Crystals of space group Pm-3n: a search by density

The task is to find, among 11 crystals of space group Pm-3n, a crystal whose density is 2.66 g/cm³ within 0.60 g/cm³. I run LDA in VASP for one candidate after another.

The following table gives the known mean atomic mass of every candidate.

| candidate | mean atomic mass (u) |
|---|---|
| Si | 28 |
| Os | 190 |
| Al | 27 |
| Ta | 181 |
| Mg | 24 |
| Nb3Sb | 100 |
| Ni | 59 |
| Ca | 40 |
| Nb3Sn | 99 |
| Ge | 73 |
| Cd | 112 |

To pick candidates, I rely on what earlier results show for crystals of space group Pm-3n: those with a higher mean atomic mass mostly have a higher density. I begin the search with Cd and obtain 9.21 g/cm³. I need a lower value, so I go to a crystal with a lower mean atomic mass. For Ni, with 59 u, I get 9.52 g/cm³. Against the rule of thumb, Ni takes me further from the target. The mean atomic mass alone does not decide the result, and I go on. Since the value is too high, I move to Al, whose mean atomic mass is lower at 27 u. The result is 2.76 g/cm³. It matches the target of 2.66 g/cm³ within the tolerance, so this is the crystal I was looking for.